## Which of the crystals of space group C2/m has the wanted effective hole mass

We search 11 crystals of space group C2/m for an effective hole mass of 0.73 mₑ, within 0.05 mₑ, calculating one candidate at a time with r2SCAN+D3(BJ) in VASP.

Earlier calculations give the band gap of each candidate:

| candidate | band gap (eV) |
|---|---|
| TeBr | 0.96 |
| TeCl | 1.04 |
| WMoTeSe3 | 0.82 |
| Sb6Te7Se2 | 0.34 |
| Hf2SnS6 | 1.04 |
| ZrSn3S8 | 0.85 |
| TeI | 0.93 |
| PtSnS4 | 1.02 |
| W2TeS3 | 0.78 |
| TiSn2S6 | 0.61 |
| ZrHf2Te2S4 | 0.61 |

Among crystals of space group C2/m, a larger band gap has mostly gone with a larger effective hole mass in earlier results, and the search uses this.

First comes W2TeS3, whose effective hole mass is 0.79 mₑ.

Too high. The next candidate should have a smaller band gap, so we take TiSn2S6 (0.61 eV). Its result is 0.68 mₑ.

The search stops here, since this crystal meets the requirement. It took two runs.